Looking through films that contain oxygen for a given ionisation energy

We're looking among 9 films that contain oxygen for one with an ionisation energy of 6.328 eV, give or take 0.090 eV. Each candidate is calculated with PBE in VASP 6.6.1, one after the other.

Each candidate's mean nearest-neighbour distance is already known from earlier calculations, and the table shows them.

| candidate | crystal structure | film | mean nearest-neighbour distance (Å) |
|---|---|---|---|
| LaTi2TaO8(100) | I-4m2 | 3.5 Å | 1.8601 |
| MgTa2O6(001) | P4_2/mnm | 13.9 Å | 1.9374 |
| CO2(100) | P4_12_12 | 6.1 Å | 1.2944 |
| SnCO4(100) | I-4 | 7.3 Å | 1.5024 |
| MgO(110) | zinc blende | 11.4 Å | 1.9541 |
| MgGeO3(001) | C2/m | 11.8 Å | 1.8753 |
| ScInO3(001) | C2/m | 13.3 Å | 2.0996 |
| Au2O3(010) | Fdd2 | 9.7 Å | 1.9901 |
| WO3(100) | P4/ncc | 8.0 Å | 1.7899 |

The choice is guided by earlier results for films that contain oxygen, in which a larger mean nearest-neighbour distance mostly came with a lower ionisation energy.

1. We start with MgTa2O6(001), and its ionisation energy comes out at 7.473 eV.
2. Too high. We go to a larger mean nearest-neighbour distance and take Au2O3(010), whose mean nearest-neighbour distance is 1.9901 Å. That gives 6.545 eV.
3. We're over the target, so the next candidate should have a larger mean nearest-neighbour distance. ScInO3(001) has 2.0996 Å, and it comes out at 6.381 eV.

That is within the tolerance, so this crystal is the one we were looking for, found after three runs.